## Matching a target elastic constant C11 within a set of crystals that contain aluminium

The aim of this numerical experiment is to find, among 10 crystals that contain aluminium, one whose elastic constant C11 is 256 GPa within 7 GPa. The elastic constant C11 is calculated with PET-OMat-S in UPET 0.3.1, one candidate at a time.

The table below gives, for each candidate, the formation energy obtained in earlier calculations.

```
candidate      structure  formation energy (eV/atom)
Al2Cu       antifluorite                       -0.19
ZrHfAl2Fe2         P-62m                       -0.38
AlCdSbS              R3m                       -0.44
Al2GaAs3            P3m1                       -0.43
TiCrAlC           P6_3mc                       -0.48
Ti2Al9W           P4/mmm                       -0.23
Al2NiRu          Heusler                       -0.68
AlIn3BiAs3           R3m                       -0.14
Al4CdAs4Te           R3m                       -0.42
Al3NiCuRu           P4mm                       -0.54
```

The choice of candidate follows a trend seen in earlier results for crystals that contain aluminium: where the formation energy is higher, the elastic constant C11 is mostly lower. For Al4CdAs4Te, with which the search opens, the result is 106 GPa. To raise the value toward the target, a crystal with a lower formation energy is chosen next: Al2NiRu, at -0.68 eV/atom, which gives 251 GPa. This lies within the tolerance around the target of 256 GPa, so this crystal is the one sought, found after two runs.